### A survey of crystals that contain arsenic for a chosen formation energy

Which of 11 crystals that contain arsenic has a formation energy of -0.1368 eV/atom, within 0.0200 eV/atom? The formation energy is determined for one candidate at a time with UPET using PET-OMAD-S+D3(BJ). Earlier calculations provide the volume per atom for every candidate, as summarised below.

```
candidate    structure  volume per atom (Å³)
In6SbAs2P3        P31m                 26.86
AlIn4Sb3As2        R3m                 29.79
Al3InAs2P2          P1                 22.16
Al5AsP4            R3m                 20.40
Ga4In4AsP7          Pm                 22.30
AsPTe2Se           R3m                 22.98
Al4In3As6N         R3m                 22.51
AlIn3Sb2As2       Fmm2                 28.85
Al4SbAs2P        P-42m                 23.01
In4SbAs2P        P-42m                 28.08
Al3As2P           P3m1                 21.45
```

The choice of candidates was guided by earlier results for crystals that contain arsenic, in which a larger volume per atom is mostly accompanied by a higher formation energy.

The first calculation, for AsPTe2Se, returns -0.0091 eV/atom.

Because the last value is too high, Al5AsP4 is chosen next for its smaller volume per atom of 20.40 Å³, yielding -0.4770 eV/atom.

Joining the last two results by a straight line suggests a volume per atom near 22.28 Å³. The nearest remaining candidate is Ga4In4AsP7, with 22.30 Å³, for which the result is -0.2379 eV/atom.

Since the target is undershot, the next candidate is Al4In3As6N, whose volume per atom is larger at 22.51 Å³, and it returns -0.1316 eV/atom.

The calculation for Al4In3As6N gives -0.1316 eV/atom, which meets the target, so four runs suffice.